This search aims to find the pressure at which In2CuSnO6 (P-6m2) attains a lattice parameter a of 3.54 Å, to within 0.01 Å, using PBEsol calculations in VASP 6.6.1. Runs were possible at 0, 5, 10 and 20 GPa and at no other settings, which limits the question to these points.

A first calculation at 10 GPa gives 3.48 Å. The value so far was too low. Because pressure usually shortens the lattice parameters, the next run used 5 GPa, which gave 3.50 Å. Following a linear estimate of about −5.0 GPa from the last two runs, we take the closest available setting, 0 GPa, which gives 3.54 Å. The value is therefore acceptable, and the search concludes after three runs in total.